Adjusting biaxial strain in the (0001) plane to reach a given density in IrRu (WC type)

For IrRu (WC type), the biaxial strain in the (0001) plane giving a density of 18.20 g/cm³, within 0.05 g/cm³, is located through PBEsol calculations in VASP 6.6.1. The answer must come from runs at -3, -2, -1 and 0 %, since these are the only settings that can be computed.

A first calculation at 0 % yields 17.78 g/cm³. The value is too low. Since stretching a crystal usually lowers its density, the next run uses −1 %, which gives 18.03 g/cm³. A linear estimate from the last two runs puts the target at about −1.7 %. The run at −2 %, the closest setting, gives 18.30 g/cm³. Look at −2 % and −1 %. No other setting lies between them. The target of 18.20 g/cm³ falls between their results. But both results miss the tolerance. So the search ends with −2 % as the closest, at 18.30 g/cm³. Drawing a straight line between the two results gives about −1.6 %.